We look for a crystal among 13 crystals that contain indium with a mean nearest-neighbour distance of 2.687 Å, to within 0.030 Å. Each candidate is calculated separately, using r2SCAN in VASP 6.6.1. Each candidate's mean atomic mass is known in advance. The values are:

```json
[
  {"candidate": "AlIn3As4", "structure": "Amm2", "mean atomic mass (u)": 84},
  {"candidate": "Y3ScIn2N6", "structure": "Pmmm", "mean atomic mass (u)": 52},
  {"candidate": "AlGaIn2Se4", "structure": "I222", "mean atomic mass (u)": 80},
  {"candidate": "In4GeO8", "structure": "C2/m", "mean atomic mass (u)": 51},
  {"candidate": "AlInBiAs", "structure": "Pmm2", "mean atomic mass (u)": 106},
  {"candidate": "Al2InN3", "structure": "I-4m2", "mean atomic mass (u)": 35},
  {"candidate": "Y3InPN3", "structure": "P4/mmm", "mean atomic mass (u)": 57},
  {"candidate": "AlIn2PN2", "structure": "I-4m2", "mean atomic mass (u)": 53},
  {"candidate": "AlIn7Sb3As2P3", "structure": "Pm", "mean atomic mass (u)": 90},
  {"candidate": "Y4InN5", "structure": "R-3m", "mean atomic mass (u)": 54},
  {"candidate": "In3SbAs2", "structure": "P3m1", "mean atomic mass (u)": 103},
  {"candidate": "YSc2In2N5", "structure": "Imm2", "mean atomic mass (u)": 48},
  {"candidate": "In2Sn", "structure": "antifluorite", "mean atomic mass (u)": 116}
]
```

For crystals that contain indium, earlier results suggest that the mean nearest-neighbour distance is mostly larger when the mean atomic mass is higher. The choice of candidates follows this trend.

Our first calculation, for YSc2In2N5, gives a mean nearest-neighbour distance of 2.292 Å.

That is too low, so the next candidate has a higher mean atomic mass: AlGaIn2Se4, with 80 u. It gives 2.661 Å.

Its result is within the tolerance, so the search stops here with this crystal as the answer.